# Candidates from crystals that contain silver for a required mean nearest-neighbour distance

Using PBEsol in VASP 6.6.1, calculate the mean nearest-neighbour distance of 10 crystals that contain silver one by one until one comes to 2.8016 Å within 0.0100 Å.

Before starting, the mean atomic mass of each crystal is available, as follows.

```
candidate,mean atomic mass (u)
Ag2BrF (Amm2),78.7
Ti2CuAg (P4mm),66.8
BeAgSb (P6_3mc),79.5
CuAg2Sn (Pm),99.5
Mn3Cu5Ag2 (P4/mmm),69.8
Zn2InAgS4 (I-42m),60.2
InAgAuSn (P2/m),134.6
Al3Cu2Ag (Fmm2),52.7
Cu4AgAu3Sn4 (Amm2),119.0
AlGa7Ag4 (Amm2),78.9
```

In earlier results for crystals that contain silver, a larger mean nearest-neighbour distance was mostly found together with a higher mean atomic mass. This steers the choice.

1. Began with Ag2BrF and got 2.5839 Å.
2. Result below target. Next candidate Cu4AgAu3Sn4, whose mean atomic mass of 119.0 u is higher. It gives 2.6724 Å.
3. That is below the target. Moved to a higher mean atomic mass with InAgAuSn, at 134.6 u. Result: 2.8066 Å.

Search finished with InAgAuSn, at 2.8066 Å, after three runs.